We have 9 crystals of space group Cmmm and want one with a shear modulus of 75.34 GPa, allowing 2.00 GPa. Calculations with PET-OMat-S in UPET are made for one candidate at a time. For each candidate, the table lists the volume per atom from earlier calculations.

```
candidate  volume per atom (Å³)
TiFe3Co2                   12.0
VBrN                       15.2
Al3Fe5                     11.6
GeTeO4                     12.3
VIr3O8                     10.9
ZnCoF4                     12.2
MnSnO4                     11.2
TaW                        17.1
CaMgScGe2                  21.7
```

Among crystals of space group Cmmm, a larger volume per atom has mostly gone together with a lower shear modulus in earlier results, and this guides our choice.

1. Our first candidate, Al3Fe5, has a shear modulus of 83.38 GPa.
2. The value lies above the target. Moving to a larger volume per atom, we calculate GeTeO4, whose volume per atom is 12.3 Å³, and get 74.17 GPa.

This value is within the tolerance, so this crystal is the one we wanted.